This search targets a minimum direct gap of 3.061 eV, within 0.200 eV, among 13 crystals of three elements. Each candidate is calculated separately with PBE in SIESTA 5.4.2. For each candidate, the mean nearest-neighbour distance is known from earlier calculations and is listed below.

| candidate | structure | mean nearest-neighbour distance (Å) |
|---|---|---|
| SiCO4 | C2 | 1.4209 |
| ZrGe3O8 | C222 | 1.9534 |
| Zr3HfSe8 | I-42m | 2.6586 |
| BaBeS2 | P3m1 | 2.3507 |
| Mg3HgS4 | Cm | 2.4938 |
| HfSiO4 | P-42_1m | 1.8545 |
| ScBN2 | R-3m | 1.9911 |
| Bi2SO2 | I4/mmm | 2.5361 |
| AlBP2 | R3m | 2.1037 |
| Na2GeO3 | Cmc2_1 | 1.9650 |
| Li3ClO | Pm-3m | 2.1175 |
| Cd4HgS5 | I-4m2 | 2.5763 |
| B2PN | R3m | 1.6974 |

Among crystals of three elements, previous calculations indicate that those with a larger mean nearest-neighbour distance tend to have a smaller minimum direct gap. The search uses this trend.

For SiCO4, the first candidate, the minimum direct gap comes out as 4.611 eV.

This is too high, so a crystal with a larger mean nearest-neighbour distance follows: HfSiO4, with 1.8545 Å. It gives 3.030 eV.

No further candidates need to be examined, since this crystal meets the tolerance.